## Tuning the lattice parameter a of Au (bcc) through the share of Au replaced by Na

At which share of Au replaced by Na does the lattice parameter a of Au (bcc) come to 3.2849 Å, within 0.0100 Å? Calculations with r2SCAN in VASP answer this. No values are stored for settings other than 0, 25, 50, 75 and 100 %.

At 50 %, the starting run gives 3.4601 Å. Too high so far. A single point cannot tell which way the value moves, so another run is made at 25 %, giving 3.3153 Å.

The last step went the right way but not far enough, so the next run goes further, to 0 %. It gives 3.2809 Å. This is within the tolerance, so the search ends here.